Question: which of 11 films that contain sulfur has an electron affinity of 4.503 eV, within 0.090 eV? The electron affinity is calculated one candidate at a time with PBEsol in VASP.

Earlier calculations give the band gap of each candidate:

| candidate | crystal structure | film | band gap (eV) |
|---|---|---|---|
| Cd3Te2S(10-10) | – | 12 Å, S at the surface | 1.0 |
| PbSnS2(010) | Amm2 | 10.3 Å | 0.8 |
| Na2LiH3S3(100) | – | 11 Å, Li at the surface | 3.0 |
| RbAuS(100) | – | 10 Å, Au at the surface | 1.8 |
| K4TeC4S3N4(010) | – | 13 Å, Te at the surface | 3.5 |
| Zn3SeS2(11-20) | P3m1 | 5.8 Å | 2.2 |
| ReMoTe2S2(110) | Imm2 | 10.0 Å | 0.2 |
| CdHgTeS(11-20) | P3m1 | 6.6 Å | 1.4 |
| SnPbSeS(11-20) | R3m | 4.2 Å | 1.3 |
| MgZn3Cd2S6(10-10) | P31m | 17.6 Å | 2.1 |
| Ag3AsS4(100) | Pmn2_1 | 3.9 Å | 1.4 |

For films that contain sulfur, earlier results link band gap and electron affinity: where the band gap is larger, the electron affinity is mostly smaller. This sets the order of the search.

1. The search starts at Na2LiH3S3(100), which gives an electron affinity of 2.686 eV.
2. Too low, so a crystal with a smaller band gap is next: Cd3Te2S(10-10) (band gap 1.0 eV). It gives 4.502 eV.

This crystal matches the target within the tolerance, which ends the search after two runs.